Search among 12 point defects in crystals that contain bismuth for a defect formation energy of 1.641 eV, within 0.200 eV. Each candidate is calculated separately with PBEsol, using the unnamed plane-wave code. The following table lists the outward shift of the neighbours of each candidate, known from earlier calculations.

| candidate | crystal structure | defect | mean outward shift of neighbours (Å) |
|---|---|---|---|
| Ag3BiTe4 | C2/m | Te vacancy (next to 4 Ag and 2 Bi), cell of 23 atoms | 0.01 |
| Bi2Sb4Te9 | – | Te vacancy (site 8 of 9), sheet, cell of 29 atoms | −0.10 |
| ScFeBi2O6 | R3 | O vacancy (site 1 of 2), cell of 29 atoms | 0.04 |
| Bi2Sb2Te5Se | – | Te-on-Bi antisite (next to 1 Se and 5 Te), sheet, cell of 20 atoms | 0.07 |
| GeBi2Te4 | – | Bi vacancy (site 1 of 2), sheet, cell of 27 atoms | −0.06 |
| CaCdBi4O12 | Pm | Bi vacancy (site 1 of 2), cell of 35 atoms | 0.06 |
| Mg2BiO4 | spinel | Mg vacancy, cell of 27 atoms | 0.21 |
| BaSrBiCl | P4/mmm | Bi vacancy, cell of 31 atoms | −0.01 |
| YNiBi | half-Heusler | Bi-on-Y antisite, cell of 24 atoms | −0.01 |
| GeBi2O5 | Cmc2_1 | Bi vacancy, cell of 31 atoms | 0.38 |
| MnBi2Se4 | C2/m | Mn-on-Bi antisite (6-fold site), cell of 28 atoms | −0.22 |
| GaFe6Bi | P-6m2 | Fe vacancy (site 1 of 2), cell of 23 atoms | 0.00 |

Among point defects in crystals that contain bismuth, a larger outward shift of the neighbours has mostly gone with a higher defect formation energy in earlier results. The search uses this as a guide.

The Mn-on-Bi antisite in MnBi2Se4 is calculated first and gives 0.492 eV.

Too low, so a larger outward shift of the neighbours is chosen: the Te vacancy in Bi2Sb4Te9, at −0.10 Å. Result: 1.274 eV.

Linear estimate: outward shift of the neighbours about −0.04 Å. Nearest remaining candidate: the Bi vacancy in GeBi2Te4, −0.06 Å. Result: 1.531 eV.

This is the crystal that was looked for. The search took three runs.